From a set of 14 crystals that contain lithium, a crystal with a band gap of 0.989 eV, within 0.200 eV, is to be found by successive PBE calculations with FLEUR. All calculations were carried out on structures previously relaxed with r2SCAN. For every candidate, the mean atomic mass is already available and is listed below.

```
candidate  structure  mean atomic mass (u)
LiF        rock salt                    13
Li2AgSb        F-43m                    61
LiMg2Ag      Heusler                    41
Li3Sb       P6_3/mmc                    36
LiAgBi2I8       C2/m                   129
Li3AuO         Pm-3m                    47
Li2InPb      Heusler                    84
LiCd3       P6_3/mmc                    86
LiHg2Si2      P4/mbm                    93
LiZnSb        P6_3mc                    65
Na3LiCl4       Pm-3m                    27
LiAsSe2       P4/mmm                    60
Li3Sb          Fm-3m                    36
LiAg3       P6_3/mmc                    83
```

The choice of candidates is guided by earlier results for crystals that contain lithium, in which those with a higher mean atomic mass mostly show a smaller band gap.

For LiZnSb, chosen as the starting candidate, the band gap is found to be 0.449 eV. As the result is too low, LiAsSe2 is calculated next, its mean atomic mass of 60 u being lower. It yields 0.000 eV. The value obtained for LiAsSe2 does not follow the expected trend, suggesting that factors other than mean atomic mass play a role. Further candidates are calculated. A lower mean atomic mass is sought next because the value is too low, and Li3AuO, with a mean atomic mass of 47 u, gives 0.899 eV. The target of 0.989 eV is thus met by this crystal, and no further candidates were examined.